This section follows a search for the strain along [010] under uniaxial stress at which the effective hole mass of InAlN2 (Cm) equals 1.383 mₑ within 0.040 mₑ, using r2SCAN in VASP 6.6.1. Runs exist for 0, +1.2, +2.4 and +3.6 % and for no other settings, so the question has to be answered on this grid.

A first calculation at +1.2 % yields 0.527 mₑ. The result is too low, but from one point we cannot yet see the direction. A second run at +2.4 % gives 0.512 mₑ. Since the last step took us the wrong way, we go to the other side, to 0 %, and obtain 1.392 mₑ. Since this lies within the tolerance, no further runs are needed. In total the search took three runs.